Finding the strain along [001] under uniaxial stress that gives BaLiGaP2 (I-4m2) a chosen band gap

The band gap of BaLiGaP2 (I-4m2) should come to 1.24 eV, within 0.03 eV. The question is which strain along [001] under uniaxial stress achieves this. Runs with GLLB-SC in GPAW 26.7.0 are used to find out. All structures had first been relaxed with PBEsol. Only -2, -1, 0, +1 and +2 % can be used. Other settings are not available for runs.

The opening run uses 0 %. It yields 1.37 eV.

The value is too high. With only one run, the right direction is unclear. The second run, at +1 %, gives 1.52 eV.

A linear estimate from the last two runs points to about -0.9 %. The closest setting that can be used is -1 %. The result there is 1.22 eV.

This lies within the tolerance. The search took three runs.